### A step-by-step search among films that contain lithium for a target density of states near the Fermi level

The target is a density of states near the Fermi level of 0.585 states/eV per atom, with a tolerance of 0.010 states/eV per atom. There are 11 films that contain lithium to choose from. We calculate them one at a time, with PBEsol in SIESTA 5.4.2.

The next table shows one known value per candidate. It is the mean nearest-neighbour distance, taken from earlier calculations.

```
candidate          crystal structure                    film  mean nearest-neighbour distance (Å)
NaLi4Ag2Pb(110)                    –  9 Å, Na at the surface                                2.747
LiAg2(0001)                    P-3m1                  20.6 Å                                2.718
Li4NiPdAs4(100)                 C2/m                  12.6 Å                                2.525
LiAuSn(10-10)                      –  8 Å, Sn at the surface                                2.818
Li2Au2SnSb(10-10)                  –  8 Å, Sb at the surface                                2.764
Li2AgPb(110)                       –  9 Å, Pb at the surface                                2.780
Li2InNi(110)                   F-43m                   6.5 Å                                2.561
LiMg(110)                  CsCl type                   4.8 Å                                3.035
Li2F(11-20)                CdI2 type                   4.3 Å                                1.864
LiCd(111)                      Fd-3m                  11.5 Å                                2.782
LiMgSn(110)             half-Heusler                   4.5 Å                                2.870
```

The mean nearest-neighbour distance is a good guide here. For films that contain lithium, earlier results show that a larger mean nearest-neighbour distance mostly means a higher density of states near the Fermi level. We choose candidates with this in mind. Let us begin with Li2Au2SnSb(10-10). Its density of states near the Fermi level is 0.263 states/eV per atom. The result is below what we want. We turn to LiMg(110), which has a larger mean nearest-neighbour distance of 3.035 Å. Its calculation gives 0.586 states/eV per atom. That is a match. The crystal meets the target of 0.585 states/eV per atom, and the search ends after two runs.